**Searching crystals of space group Pm-3m for a target formation energy**

We look among 9 crystals of space group Pm-3m for a formation energy of −2.471 eV/atom, within 0.040 eV/atom. The formation energy is computed for a single candidate at a time, using MACE-MPA-0+D3(BJ) in MACE.

Past calculations have worked out the mean nearest-neighbour distance for each of these crystals. The table below collects them.

| candidate | mean nearest-neighbour distance (Å) |
|---|---|
| K8SeS3 | 3.1940 |
| K8SeO3 | 2.8839 |
| Ba4Te3Se | 3.4497 |
| Sr3SnO | 2.7607 |
| Sr3ZnO4 | 2.4998 |
| CaSn3Se4 | 2.9792 |
| Sr3GeO | 2.7005 |
| CaSn3Se3S | 2.9583 |
| MgZn3O4 | 2.1425 |

Earlier results give a useful hint, at least for crystals of space group Pm-3m. The mean nearest-neighbour distances and formation energies mostly move together. So a candidate with a larger mean nearest-neighbour distance likely has a higher formation energy.

First up is K8SeS3, with a formation energy of −1.167 eV/atom. To bring the value down, we need a smaller mean nearest-neighbour distance. Sr3ZnO4 has 2.4998 Å and gives −2.472 eV/atom. The result is within the tolerance of the target value. This crystal is the answer.